**Adjusting the share of Ca replaced by Mg to reach a set lattice parameter b in CaCN2 (R-3m)**

Using LDA in GPAW, we determined the share of Ca replaced by Mg required for the lattice parameter b of CaCN2 (R-3m) to equal 3.45 Å within 0.02 Å. Runs are available at 0, 33.3, 66.7 and 100 % and at no other settings.

We began at 0 %, which yielded 3.59 Å. An extreme setting was used for the first run, and its value exceeded the target. The remaining candidates therefore all lay to one side of it. Moving to 33.3 % gave 3.46 Å. With this value inside the tolerance, the search was concluded.